Search over strain along [100] under uniaxial stress for a target volume per atom in BaCu2S2 (I4/mmm)

Objective: a volume per atom of 18.71 Å³ ± 0.02 Å³ for BaCu2S2 (I4/mmm), reached by adjusting the strain along [100] under uniaxial stress. Method: PBEsol, run in GPAW. Only -2, -1, 0, +1 and +2 % are available as settings for the runs.

The initial calculation is made at 0 % and returns 18.52 Å³.

The result so far is too low, and stretching a crystal usually gives it more volume. On that basis the search continues with +2 %, which returns 18.72 Å³. This agrees with the target within tolerance, which ends the search.